### Films that contain arsenic and the search for a wanted electron affinity

Among 11 films that contain arsenic, we seek an electron affinity of 4.60 eV, allowing a deviation of 0.02 eV. Calculations with PBEsol in the unnamed code proceed one candidate at a time. For each candidate, the band gap is already known from previous calculations. The table collects these values.

| candidate | crystal structure | film | band gap (eV) |
|---|---|---|---|
| AlAsN2O(010) | Cc | 11.6 Å | 2.18 |
| Ga2AsP(11-20) | P3m1 | 5.9 Å | 0.85 |
| In2AsP(11-20) | R3m | 10.6 Å | 0.86 |
| Ga4Sb2AsN(11-20) | – | 8 Å, N at the surface | 0.29 |
| In5AsP3N(010) | Imm2 | 8.2 Å | 0.33 |
| AlGa4As5(11-20) | R3m | 8.0 Å | 0.93 |
| Ga2InAsP2(010) | Imm2 | 12.0 Å | 0.56 |
| In2BAs3(100) | Imm2 | 9.8 Å | 0.69 |
| Ga3AlAs4(11-20) | R3m | 8.0 Å | 0.94 |
| In5As3P2(11-20) | R3m | 4.2 Å | 1.59 |
| AlInAsP(11-20) | R3m | 8.1 Å | 1.26 |

The choice of the next candidate follows a trend seen in earlier results for films that contain arsenic: a larger band gap mostly comes with a smaller electron affinity. The first candidate is Ga3AlAs4(11-20), and its electron affinity comes out as 4.13 eV. We are below the target and move to In5AsP3N(010), whose band gap of 0.33 eV is smaller. This gives 4.59 eV. This crystal matches the target 4.60 eV and ends the search after two runs.